Search over the strain along [001] under uniaxial stress for Mg3ZnO4 (P4/mmm), target volume per atom 9.33 Å³, tolerance 0.01 Å³. Method revPBE+D3(BJ), program SIESTA 5.4.2. Available settings for the runs: -4.5, -3, -1.5 and 0 %. No other values can be run.

Initial setting 0 %. Result: 9.48 Å³. With the value too high, −1.5 % is taken next, since stretching a crystal usually gives it more volume. Obtained: 9.41 Å³.

Straight-line estimate: −3.2 %. Next run at the nearest available setting, −3 %. Result 9.34 Å³. That meets the target 9.33 Å³ within tolerance. Search stopped after three runs.